### Finding a crystal with a given elastic constant C11 among crystals that contain titanium

The aim of this search is to find which of 11 crystals that contain titanium has an elastic constant C11 of 516 GPa, within 20 GPa. The elastic constant C11 is calculated with SevenNet-l3i5 in SevenNet for one candidate at a time. The volume per atom of each candidate, known from earlier calculations, is listed in the table below.

```json
[
  {"candidate": "CaTi2GeO6", "structure": "Fm-3m", "volume per atom (Å³)": 11.7},
  {"candidate": "TiTa2V2C5", "structure": "I4/mmm", "volume per atom (Å³)": 10.3},
  {"candidate": "TiAlSb2", "structure": "P-4m2", "volume per atom (Å³)": 30.9},
  {"candidate": "TiTa3Al2C2", "structure": "P3m1", "volume per atom (Å³)": 14.4},
  {"candidate": "HfTi3CN3", "structure": "P4mm", "volume per atom (Å³)": 10.4},
  {"candidate": "Ti3Ni2", "structure": "P-3m1", "volume per atom (Å³)": 15.6},
  {"candidate": "Ti6GaSn", "structure": "P-6m2", "volume per atom (Å³)": 17.2},
  {"candidate": "TiAl3Ni3W", "structure": "R3m", "volume per atom (Å³)": 13.4},
  {"candidate": "Ti2Ta3NbN6", "structure": "P-6m2", "volume per atom (Å³)": 10.5},
  {"candidate": "Ca2Ti2O5", "structure": "P4/mmm", "volume per atom (Å³)": 12.3},
  {"candidate": "TiAl2PbO6", "structure": "P-3m1", "volume per atom (Å³)": 11.7}
]
```

Among crystals that contain titanium, earlier results show that those with a larger volume per atom mostly have a lower elastic constant C11. This trend guided the choice of candidates. Starting with Ti3Ni2, the calculated elastic constant C11 is 156 GPa. With the result too low, TiTa2V2C5 is chosen next for its smaller volume per atom of 10.3 Å³. It gives 533 GPa. This crystal is therefore the one that was sought, found after two runs.